Problem: determine the biaxial strain in the (0001) plane that gives Hf3CN2 (P6_322) a mean nearest-neighbour distance of 2.296 Å ± 0.001 Å. Method: PBEsol, as run in VASP 6.6.1. The setting can take only the values 0, +0.8, +1.6 and +2.4 %, and each run uses one of these.

The first run, at 0 %, gives 2.268 Å. So far the value is too low. It is known that stretching a crystal usually moves its atoms apart. The search therefore moves to +0.8 %, with the result 2.277 Å.

A straight line through the last two points puts the target near +2.49 %. We run at +2.4 %, the nearest available setting, and obtain 2.296 Å. The target is reached within the tolerance after three runs, and the search ends here.

All runs described above are collected in the following table in the order of execution.

| strain (%) | mean nearest-neighbour distance (Å) |
|---|---|
| 0 | 2.268 |
| 0.8 | 2.277 |
| 2.4 | 2.296 |